### Search over number of layers for a chosen minimum direct gap in AsI3 (P-31m)

The minimum direct gap of AsI3 (P-31m) is to be brought to 2.048 eV (tolerance 0.010 eV) by varying the number of layers. Each run uses PBE+D3(BJ) in GPAW 26.7.0. Runs can be set up at 1, 2, 3 and 4 layers. Intermediate settings are not possible.

Initial setting 3 layers. Result: 2.081 eV.

Above target. To find the direction, a second run at 2 layers: 2.140 eV.

Wrong direction. Run at 4 layers, on the other side, gives 2.046 eV.

That meets the target 2.048 eV within tolerance. Search stopped after three runs.